For GaInCuAgSe4 (I-4), I searched for the biaxial strain in the (100) plane that sets its mean nearest-neighbour distance to 2.481 Å, within 0.001 Å, using r2SCAN in VASP. The settings available to me were limited to 0, +1, +2 and +3 %.

My first run, at 0 %, gives 2.475 Å. So far the value was too low. It is well established that stretching a crystal usually moves its atoms apart, so the next setting to try was +1 %, and it gave 2.481 Å. That result lies within the tolerance, so two runs were all it took.